We search for the pressure that brings the minimum direct gap of Sr2TiSnO6 (P4/mmm) to 3.14 eV ± 0.01 eV, using PBEsol in VASP. No settings other than 0, 2.5, 5 and 7.5 GPa can be run.

The search begins at 0 GPa, with a result of 3.03 eV. Too low a value from the first run, made at the outermost setting, leaves one side to search. Running 2.5 GPa next yields 3.09 eV. The last two runs, joined by a straight line, point to about 4.6 GPa. At 5 GPa, the nearest setting available, the result is 3.14 eV. The tolerance is met, and the search concludes.

Table of all runs in chronological order:

```
pressure (GPa)	minimum direct gap (eV)
0	3.03
2.5	3.09
5	3.14
```